Selecting from crystals that contain vanadium by density

Among 13 crystals that contain vanadium, we look for a density of 6.984 g/cm³, within 0.200 g/cm³. The density of each candidate is calculated in turn, with RPBE in VASP.

For every candidate we already know the mean atomic mass, as the following table shows.

<table>
<tr><th>candidate</th><th>structure</th><th>mean atomic mass (u)</th></tr>
<tr><td>VGaSi2O8</td><td>I-4m2</td><td>25.40</td></tr>
<tr><td>TiVSi2</td><td>Cmmm</td><td>38.74</td></tr>
<tr><td>VGaC2</td><td>P6_3mc</td><td>36.17</td></tr>
<tr><td>VWCS</td><td>R3m</td><td>69.71</td></tr>
<tr><td>VWO4</td><td>Cmmm</td><td>49.80</td></tr>
<tr><td>Ta3VC2</td><td>P3m1</td><td>102.97</td></tr>
<tr><td>TaVC</td><td>P3m1</td><td>81.30</td></tr>
<tr><td>VWPC</td><td>R3m</td><td>69.44</td></tr>
<tr><td>ZrNb2V3N6</td><td>P3m1</td><td>42.83</td></tr>
<tr><td>Ta3Nb2VN6</td><td>P3</td><td>71.97</td></tr>
<tr><td>VWCN</td><td>R3m</td><td>65.20</td></tr>
<tr><td>TaVN2</td><td>P-6</td><td>64.98</td></tr>
<tr><td>HfV5CN5</td><td>P3m1</td><td>42.94</td></tr>
</table>

Among crystals that contain vanadium, a higher mean atomic mass has mostly gone with a higher density in earlier results. This tells us where to look first.

For VWCS, our first candidate, the calculation gives 9.156 g/cm³. To bring the result down, we pick a crystal with a lower mean atomic mass, namely HfV5CN5 at 42.94 u. The calculation gives 7.433 g/cm³. A straight line through the last two results puts the target at a mean atomic mass of about 35.96 u. Of the candidates left, VGaC2 comes nearest, with 36.17 u, and it gives 4.833 g/cm³. From the last two results, a straight line suggests a mean atomic mass of roughly 41.77 u. Among the candidates still open, ZrNb2V3N6 is closest with 42.83 u. It gives 6.985 g/cm³. This crystal is the one we were looking for, since its result lies within the tolerance of the target.